At which share of Ge replaced by Sn does the lattice parameter b of SiGe (Pm) reach 4.118 Å, within 0.020 Å? Calculations with PBE in VASP 6.6.1 are used to answer this question. Calculations are available only at the following settings: 0, 25, 50, 75 and 100 %.

The first run, at 100 %, gives 4.261 Å. Since the first run already used an extreme setting and its result came out too high, there was no choice about the direction of the next step. That step was 75 %, with a result of 4.197 Å. A linear estimate from the two most recent results points to roughly 44 %. The closest setting that can be used is 50 %, and it yields 4.105 Å. This meets the target within the tolerance, and three runs were needed in all.